The mean nearest-neighbour distance of AlGa3P2N2 (Cmm2) is to be brought to 2.080 Å, within 0.002 Å, by choice of the biaxial strain in the (001) plane. Runs at several settings are calculated with PBEsol+D3(BJ) in SIESTA. Runs may be carried out at 0, +1.2, +2.4 and +3.6 %, and at no other settings.

First, 0 % is tried. This gives 2.066 Å. Because stretching a crystal usually moves its atoms apart, a value that is too low indicates on which side the next setting should lie. The setting +1.2 % was taken and yielded 2.075 Å. The last two runs are joined by a straight line, which meets the target at about +1.9 %. The nearest setting, +2.4 %, gives 2.083 Å. Between the neighbouring settings +1.2 % and +2.4 % the target of 2.080 Å is crossed, yet neither result falls within the tolerance. The best result, 2.083 Å, was obtained at +2.4 %. If a straight line is drawn between the two results, 2.080 Å is reached at about +1.9 %.

The table below lists every run described above, in the order in which it was performed.

\begin{tabular}{lr}
\hline
strain (\%) & mean nearest-neighbour distance (Å) \\
\hline
0 & 2.066 \\
1.2 & 2.075 \\
2.4 & 2.083 \\
\hline
\end{tabular}